Finding the strain along [001] under uniaxial stress that gives TiIrO4 (Cmmm) a desired uniaxial stress

We want to find the strain along [001] under uniaxial stress at which TiIrO4 (Cmmm) has a uniaxial stress of 2.1 GPa, to within 0.4 GPa, using MACE-MPA-0 calculations in MACE. Calculations are available only at the following settings: -2, -1, +1 and +2 %.

At −2 %, the first run gives −4.1 GPa.

With the result too low, we can rely on a simple physical fact: more stretching needs more tensile stress. The setting that this suggests next is −1 %, and it gives −2.2 GPa.

The last two runs, joined by a straight line, suggest about +1.3 %. We therefore try +1 %, the nearest available setting, which gives 2.3 GPa.

The result lies within the tolerance of the target value, so no further runs are needed.

For reference, all of the runs discussed so far are collected in the following table in the order in which they were made.

```
strain (%)  uniaxial stress (GPa)
−2                           −4.1
−1                           −2.2
1                             2.3
```